This entry records a search among 10 crystals that contain tin for one with a band gap of 2.1 eV, to within 0.1 eV. Candidates are calculated one after another using GLLB-SC in GPAW. The geometries were not relaxed in these calculations but taken from an earlier relaxation with PBEsol.

The mean atomic mass of each candidate, known beforehand, is given in the table below.

| candidate | structure | mean atomic mass (u) |
|---|---|---|
| Sc2GeSnSb2S8 | C222 | 55.80 |
| Ti3SnSe8 | P-4 | 74.51 |
| ScAuSn2O6 | Pmm2 | 57.53 |
| Sn2Pb4TeSe2S3 | Cm | 120.66 |
| Si3Ge5Sn2 | C2 | 68.48 |
| GeSnO4 | Cmmm | 42.56 |
| ZrSnC2 | P-4m2 | 58.49 |
| ZnCdSnO4 | Imma | 51.50 |
| Si4Ge5Sn | Cm | 59.42 |
| ZrSi2GeSn2N8 | Pm | 40.68 |

Earlier results for crystals that contain tin show that those with a higher mean atomic mass mostly have a smaller band gap. This trend guides the choice of candidates here.

1. First, Ti3SnSe8 was calculated, giving 1.7 eV.
2. The value lies below the target. The next calculation was for Si3Ge5Sn2, which has a lower mean atomic mass (68.48 u), and the result was 0.9 eV.
3. The rule of thumb did not hold for Si3Ge5Sn2, whose result lies further from the target. The mean atomic mass alone is not decisive, so the search proceeds. As the value is too low, the search moved to a lower mean atomic mass, choosing GeSnO4 (42.56 u). The calculation gave 2.9 eV.
4. A linear estimate from the last two results placed the target at a mean atomic mass of about 52.93 u. The nearest candidate left was ZnCdSnO4 (51.50 u), which gave 2.1 eV.

ZnCdSnO4 gives 2.1 eV, which satisfies the target of 2.1 eV. This concludes the search, which required four runs.